# Biaxial strain in the (110) plane and the minimum optical phonon frequency of FeNi (P4/mmm)

This section determines, by r2SCAN calculations in the unnamed plane-wave code, the biaxial strain in the (110) plane for which the minimum optical phonon frequency of FeNi (P4/mmm) is 210.5 cm⁻¹, within 1.0 cm⁻¹. The setting can take only the values 0, +0.5, +1 and +1.5 %, and no others are available for calculation.

The first run, at 0 %, gives 213.3 cm⁻¹.

At the limit of the range the value obtained was higher than required. The search therefore moves inward to +0.5 %, for which the calculation gives 208.1 cm⁻¹.

For +0.5 % the result was 208.1 cm⁻¹, the closest obtained to the target of 210.5 cm⁻¹. It nevertheless lies outside the tolerance, as does the result for the other neighbouring setting, and no setting between 0 % and +0.5 % is available. Linear interpolation between them gives about +0.27 %.